To find the share of P replaced by As at which SnP (rock salt) has a density of 5.901 g/cm³ (within 0.050 g/cm³), I ran a series of PBE+D3(BJ) calculations with CP2K. Runs are only possible at 0, 25, 50, 75 and 100 %, so the answer has to come from one of those settings.

Starting at 0 %, the calculation yields 5.800 g/cm³. The first run used the setting at the very end of the range, and its result was too low, so the search continued with the settings on the only side left, beginning with 50 %. It gave 6.281 g/cm³.

Since the target falls between the values at 0 % and 50 %, 25 % was chosen as the next point, which yields 6.044 g/cm³. Both 0 % and 25 % were run, and the target of 5.901 g/cm³ sits between their results, but neither is close enough to count. Of the two, 0 % is closer at 5.800 g/cm³. Drawing a straight line between the two results gives an estimate of about 10 %.